The density of states near the Fermi level of PtRh (R-3m) should come to 1.454 states/eV per atom, within 0.010 states/eV per atom. I search over the biaxial strain in the (10-10) plane, with PBEsol in VASP. I have no settings other than -4.5, -3, -1.5 and 0 % to work with.

I begin with 0 % and get 1.682 states/eV per atom. Since the first run sat at an extreme setting and gave too high a value, only one direction is left to search. The next run used -3 %. It gave 1.541 states/eV per atom. From a straight line through the last two runs: about -4.9 %. Next run at -4.5 %, the closest I can use. Result: 1.454 states/eV per atom. This result is within the tolerance, so no further runs are needed.